### Selection of a crystal by ionisation energy from films with (11-20) faces

The task was to identify which of 10 films with (11-20) faces has an ionisation energy of 5.790 eV within 0.100 eV. The ionisation energy was computed successively for individual candidates with PBE0 in the unnamed code. Prior to these calculations, the geometries were relaxed with PBE. For each candidate, the band gap is already available from earlier calculations and is given in the table below.

| candidate | crystal structure | film | band gap (eV) |
|---|---|---|---|
| MgTiO3(11-20) | R-3 | 10.2 Å | 5.268 |
| Ga3InSb4(11-20) | R3m | 11.2 Å | 1.613 |
| MgAlInO4(11-20) | R3m | 6.6 Å | 4.010 |
| Zn2Cd2Te3Se(11-20) | R3m | 11.1 Å | 2.721 |
| Ga5As2P3(11-20) | R3m | 4.0 Å | 3.145 |
| KYF4(11-20) | R-3m | 4.0 Å | 9.120 |
| Ga2InAs2P(11-20) | P3m1 | 10.3 Å | 2.201 |
| In4P3N(11-20) | R3m | 10.2 Å | 1.759 |
| Cd3Hg2SeS4(11-20) | R3m | 8.5 Å | 2.649 |
| Si5Sn(11-20) | P3m1 | 4.0 Å, H-capped | 3.450 |

Among films with (11-20) faces, a larger band gap has mostly been found together with a higher ionisation energy in earlier results, and the selection of candidates was guided accordingly.

1. The first candidate, Cd3Hg2SeS4(11-20), gives an ionisation energy of 6.707 eV.
2. The value lies above the target. The next candidate, Ga3InSb4(11-20), has a smaller band gap of 1.613 eV and gives 5.183 eV.
3. A straight line through the two most recent results meets the target at a band gap near 2.026 eV. The nearest remaining candidate, Ga2InAs2P(11-20) with 2.201 eV, gives 5.750 eV.

As this value matches the target within the tolerance, the search ends with this crystal, after three runs in total.